# Finding the biaxial strain in the (0001) plane at which Na3LiS4 (P3m1) reaches a wanted in-plane stress

Question: for which biaxial strain in the (0001) plane is the in-plane stress of Na3LiS4 (P3m1) equal to -1.8 GPa, within 0.2 GPa? I settle it with calculations at the PET-OMat-S level in UPET 0.3.1. I can only carry out calculations at -2, -1, +1 and +2 % and at no other setting.

My first calculation is at +1 %, and the result is 0.7 GPa. -1 % is the next setting I try, because the value is too high and more stretching needs more tensile stress. It yields -0.8 GPa. From the last two points, a straight line gives roughly -2.3 %. The closest setting I can use is -2 %, and it gives -1.7 GPa. The result lies within the tolerance, and I end the search.

For reference, here are all the runs described above, in the order they were carried out.

```
strain (%)	in-plane stress (GPa)
1	0.7
-1	-0.8
-2	-1.7
```